# Strain along [0001] under uniaxial stress and the band gap of HfSiC2 (P3m1)

Calculations with r2SCAN, performed in VASP 6.6.1, are used to determine the strain along [0001] under uniaxial stress at which HfSiC2 (P3m1) attains a band gap of 1.33 eV, within 0.02 eV. Results may be obtained at -2, -1, 0, +1 and +2 %, but not at intermediate or other settings.

The search begins at 0 %, where the result is 1.53 eV. The value lies above the target. To establish the direction, a second run is made at -2 %, with the result 1.75 eV. Drawing a straight line through the two latest results gives about +1.8 % for the target. The run is made at +2 %, the nearest available setting, and yields 1.32 eV. This result lies within the tolerance, and the search ended.